Task: find which of 15 crystals that contain hydrogen has a longitudinal speed of sound of 3.610 km/s, within 0.200 km/s. Longitudinal speed of sound calculated one candidate at a time with r2SCAN in VASP 6.6.1.

Known values of volume per atom from previous calculations, per candidate:

```
candidate         volume per atom (Å³)
SrAlGeH (P3m1)                    19.4
SrAlSnH (P3m1)                    22.4
MgH2 (Pnma)                        8.1
SrAlSiH (P3m1)                    19.1
Sc3GaH12 (R-3m)                   16.1
RbH (rock salt)                   27.1
LuH2 (fluorite)                   10.3
SrH2 (Pnma)                       14.9
Sr4H3F5 (P-43m)                   16.3
CaH2 (Pnma)                       11.8
Sr4H7F (P-43m)                    16.7
Rb2PtH6 (Fm-3m)                   17.1
Cs2PtH6 (Fm-3m)                   20.1
CaMgFeH6 (F-43m)                   8.3
CsH (rock salt)                   32.5
```

Guide for the search: in earlier results for crystals that contain hydrogen, longitudinal speed of sound mostly falls as volume per atom rises, a larger volume per atom going with a lower longitudinal speed of sound.

First candidate: Rb2PtH6. Longitudinal speed of sound: 2.565 km/s. To bring the result up, CaH2 is calculated next, with a smaller volume per atom of 11.8 Å³. It gives 6.992 km/s. Linear estimate puts the volume per atom at about 15.8 Å³, so Sc3GaH12 (16.1 Å³) is next. It gives 5.856 km/s. Too high, so the search moves to a larger volume per atom. Sr4H7F, with 16.7 Å³, gives 5.007 km/s. Search closed without a match. From the results so far and the rule guiding the search, the wanted crystal should have a volume per atom between 16.7 Å³ and 17.1 Å³. None of the untried candidates falls in that range. Closest result: Rb2PtH6, at 2.565 km/s. Stopped after four runs.